Which of the crystals of space group I-4m2 has the desired elastic constant C13

The aim of this search is to find which of 9 crystals of space group I-4m2 has an elastic constant C13 of 48.39 GPa, within 4.00 GPa. The elastic constant C13 is calculated with PET-OMat-S in UPET for one candidate at a time. Earlier calculations provide the mean nearest-neighbour distance of each candidate, and the table below summarises them.

| candidate | mean nearest-neighbour distance (Å) |
|---|---|
| HfCoNiSi2 | 2.380 |
| TiCoNiSi2 | 2.354 |
| CaFeCoBi2 | 2.827 |
| Al3PN2 | 2.012 |
| Hf2SiSnO8 | 1.851 |
| LiLaSb2O7 | 2.057 |
| CaLiGaP2 | 2.602 |
| ZnCd2Te3 | 2.781 |
| ZrNiRuSi2 | 2.455 |

Among crystals of space group I-4m2, earlier results show that those with a larger mean nearest-neighbour distance mostly have a lower elastic constant C13. This trend guided the choice of candidates.

For ZrNiRuSi2, the first candidate, the elastic constant C13 is 123.66 GPa. As this is above the target, the next candidate is CaFeCoBi2, whose mean nearest-neighbour distance of 2.827 Å is larger. Its calculation yields 46.81 GPa. This crystal is therefore the one that was sought, found after two runs.